The aim is to find, among 14 crystals of space group P4/mmm, one with a product of resistivity and mean free path of 11.39 ×10⁻¹⁶ Ω m² (tolerance 0.20 ×10⁻¹⁶ Ω m²). Candidates are calculated one by one using PBEsol in VASP.

The table below lists the Fermi velocity of each candidate, taken from earlier calculations.

| candidate | mean Fermi velocity (×10⁵ m/s) |
|---|---|
| Al2Ir | 8.5 |
| Co2NiRh | 2.7 |
| In2Pd | 9.8 |
| TaAlIr2 | 7.1 |
| NiCu2Ru | 2.1 |
| HfTaMo2 | 4.9 |
| Pt2WMo | 4.2 |
| NiPt2Ru | 3.0 |
| NbRuMo2 | 3.8 |
| CoRu2W | 4.1 |
| MnPt | 5.0 |
| ZrHfCN | 8.6 |
| Ti2RuMo | 5.3 |
| CuMo | 5.7 |

Earlier work on crystals of space group P4/mmm suggests that their Fermi velocities and products of resistivity and mean free path mostly rise together, a higher Fermi velocity going with a larger product of resistivity and mean free path. That guided the selection here. First candidate: Co2NiRh, 5.31 ×10⁻¹⁶ Ω m². As the result falls short of the target, the next candidate has a higher Fermi velocity. ZrHfCN (8.6 ×10⁵ m/s) yields 11.27 ×10⁻¹⁶ Ω m². Target reached: ZrHfCN gives 11.27 ×10⁻¹⁶ Ω m², after two runs in total.